Which of 13 crystals of space group Imm2 has an isotopically pure lattice thermal conductivity at 300 K of 21.5 W/(m K), within 3.0 W/(m K)? We calculate the isotopically pure lattice thermal conductivity at 300 K one candidate at a time with PET-OMat-S in UPET 0.3.1. The candidates and their known mean atomic masses:

| candidate | mean atomic mass (u) |
|---|---|
| Al2Ga3P5 | 42 |
| Ga3Sb2P | 81 |
| Ge5Sn | 80 |
| AlGa2AsP2 | 51 |
| Ga2InN3 | 49 |
| Al3Sb2P | 59 |
| In3Sb2P | 103 |
| Ga3P2N | 48 |
| B3SbP2 | 36 |
| SiGe5 | 65 |
| Al2Ga3Sb5 | 87 |
| Al3AsPN | 33 |
| P3N5 | 20 |

Earlier results on crystals of space group Imm2 guide the search. In that group, crystals whose mean atomic mass is higher mostly have a lower isotopically pure lattice thermal conductivity at 300 K.

A first calculation for Al2Ga3P5 yields 36.4 W/(m K). The value lies above the target, so the next candidate has a higher mean atomic mass: AlGa2AsP2 at 51 u, giving 35.3 W/(m K). Since the value is too high, we choose Al3Sb2P, with a higher mean atomic mass of 59 u, and obtain 30.2 W/(m K). A linear estimate from the last two results suggests a mean atomic mass of roughly 73 u. The closest remaining candidate is Ge5Sn (80 u), which yields 22.1 W/(m K). With this the target 21.5 W/(m K) is reached, and this crystal is our answer. The search uses four runs.